This section asks what biaxial strain in the (110) plane brings the Fermi velocity of TiRu (CsCl type) to 6.16 ×10⁵ m/s. A tolerance of 0.02 ×10⁵ m/s applies, and the calculations use PBE in VASP. Runs can be carried out at -1.6, -0.8, 0, +0.8 and +1.6 %, and at no other setting.

The initial run is made at 0 % and gives 6.34 ×10⁵ m/s.

The value so far exceeds the target. To find the direction, a second run is made at +1.6 %, which gives 6.17 ×10⁵ m/s.

This meets the target of 6.16 ×10⁵ m/s within the tolerance. Two runs were needed in total.